**Adjusting the biaxial strain in the (110) plane to set the volume per atom of Ca2OsH6 (Fm-3m)**

Calculations with r2SCAN in VASP were made to find at which biaxial strain in the (110) plane the volume per atom of Ca2OsH6 (Fm-3m) would come to 10.624 Å³, with a tolerance of 0.020 Å³. No settings other than -1, 0, +1 and +2 % could be used for the runs.

The value obtained in the first run, at +2 %, was 10.768 Å³. The current result was too high. As stretching a crystal usually gives it more volume, the setting was moved to 0 %, where the value came out at 10.460 Å³. By a linear estimate through the last two points, the target lay at about +1.1 %. At +1 %, the nearest setting that could be used, the result was 10.611 Å³. The result was therefore close enough to the target of 10.624 Å³, and no further runs were made.